At which biaxial strain in the (001) plane does the strain normal to the plane of PtSn4 (Ccce) reach −0.702 %, within 0.100 %? Calculations with PBEsol in VASP answer this. The available settings are -2, -1, +1 and +2 %, and no others can be run.

A first run at +2 % gives −1.488 %. So far the result is too low. It is known that a crystal that is stretched in a plane usually gets thinner across it. This points to +1 % as the next setting, which gives −0.758 %. That meets the target within the tolerance, so the search finishes with two runs.